At which share of As replaced by P does the mean nearest-neighbour distance of Al2SbAs (Pmm2) reach 2.50 Å, within 0.01 Å? PBEsol calculations in VASP answer this. The answer is limited to the computed settings, which are 0, 33.3, 66.7 and 100 %.

First run: 100 %, giving 2.46 Å.

Because the first run, at the end of the range, gave too low a value, all remaining candidates lie on one side. The next is 66.7 %, with a result of 2.48 Å.

A straight line through the last two runs reaches the target at about 33 %. The nearest available setting, 33.3 %, gives 2.50 Å.

The run at 33.3 % gives 2.50 Å, which meets the target of 2.50 Å.